Among 14 sulfur-doped crystals, which one reaches a change in volume per atom of -4.5 % within 0.2 %? PBE calculations in VASP test one candidate at a time.

The following table lists the distance to the site's neighbours for every candidate, taken from earlier calculations.

| candidate | crystal structure | defect | mean distance to neighbours (Å) |
|---|---|---|---|
| Si4GeSnN8 | Pm | S-doped, cell of 28 atoms | 2.21 |
| BN | I-4m2 | S-doped, −2% biaxial strain in the (001) plane, cell of 32 atoms | 1.79 |
| Zr6CN3 | R3 | S-doped, cell of 30 atoms | 2.48 |
| Hf4CN3 | Pm-3m | S-doped, cell of 32 atoms | 2.46 |
| SiGe5N8 | R-3m | S-doped, cell of 28 atoms | 2.27 |
| PdSe2 | Pa-3 | S-doped, cell of 24 atoms | 2.50 |
| Zr2Fe2AsI | R3m | S-doped, cell of 24 atoms | 2.76 |
| PtTeSe | P3m1 | S-doped, cell of 27 atoms | 2.49 |
| MoP | WC type | S-doped, cell of 36 atoms | 2.46 |
| Sr2H3I | P-3m1 | S-doped, cell of 24 atoms | 3.71 |
| NaCl | rock salt | S-doped, cell of 32 atoms | 2.88 |
| In4AsP3 | Amm2 | S-doped, cell of 32 atoms | 2.67 |
| HfC | rock salt | S-doped, cell of 54 atoms | 2.47 |
| Al2GaN3 | P3m1 | S-doped, cell of 48 atoms | 2.27 |

For sulfur-doped crystals, earlier results link a larger distance to the site's neighbours to a smaller change in volume per atom in most cases. The choice of the next candidate follows this trend.

For the first candidate, S-doped PdSe2, the change in volume per atom comes out as -0.9 %. The value is too high. With a larger distance to the site's neighbours of 2.88 Å, S-doped NaCl is next and gives 0.7 %. Against the rule of thumb, S-doped NaCl moved the result away from the target. The distance to the site's neighbours alone does not decide the outcome. To lower the result, a crystal with a larger distance to the site's neighbours is taken: S-doped Sr2H3I (3.71 Å). Its result is -4.4 %. This is the crystal that was looked for, and the search stops here.